We determine the pressure at which the maximum zone-centre phonon frequency without LO shift of Si3N4 (I-43d) reaches 990 cm⁻¹ to within 4 cm⁻¹, using SevenNet-0 calculations in SevenNet. Runs are available exclusively at 0, 4, 8, 12 and 16 GPa, and no intermediate settings were examined.

A first run is performed at 0 GPa and gives 916 cm⁻¹.
The starting setting lay at the end of the available range and produced a value that was too low. Only settings on one side are thus admissible, and 8 GPa, tested next, gives 954 cm⁻¹.
A linear estimate based on the last two runs places the target near 15.6 GPa. The closest setting available is 16 GPa, which yields 988 cm⁻¹.
As this matches 990 cm⁻¹ within the tolerance, the procedure is complete after three runs.